The goal: among 10 crystals that contain tantalum, find a formation energy of −0.823 eV/atom. Within 0.090 eV/atom is fine. The formation energy comes from PBEsol, run in VASP, candidate by candidate.

We don't have to calculate the mean atomic mass. It's already known for every candidate:

```
candidate,structure,mean atomic mass (u)
Li2Ta3NbAg2O12,R3,52.9
TaAlO4,I4_1/a,45.3
Ta2Se5,Cmmm,108.1
TaReMoP3,Amm2,92.7
Ta2NbN5,Cmc2_1,65.6
Ta2MoN3,P-6,83.3
TaWMo,Fmm2,153.6
TaV2PO10,P4,33.8
ScTaSbP,P-6m2,94.7
TaAl2Ru,I4/mmm,84.0
```

We look at earlier results for crystals that contain tantalum. Those with a higher mean atomic mass mostly show a higher formation energy. So we choose with that in mind.

1. Start with TaWMo. It comes out at −0.081 eV/atom.
2. That's above the target. We go for a lower mean atomic mass: Ta2Se5, with 108.1 u. Result: −0.357 eV/atom.
3. The value is too high, so we move to a lower mean atomic mass. We take ScTaSbP (94.7 u) and get −0.839 eV/atom.

That matches −0.823 eV/atom. This is the one. It took three runs.